The aim is to find the biaxial strain in the (0001) plane that brings the band gap of Li8HfO6 (R-3) to 5.362 eV, to within 0.005 eV. Calculations use AM05 in VASP. Structural relaxation was done separately, with PBEsol. Runs can only be done at -0.8, 0, +0.8 and +1.6 %.

At 0 %, the first result is 5.429 eV. That is too high, and one run does not show which way to go, so a second run follows at -0.8 %. It gives 5.463 eV. A straight line through the last two runs reaches the target at about +1.58 %. The nearest available setting is +1.6 %, which gives 5.364 eV. This lies within the tolerance of the target, so the search ends after three runs.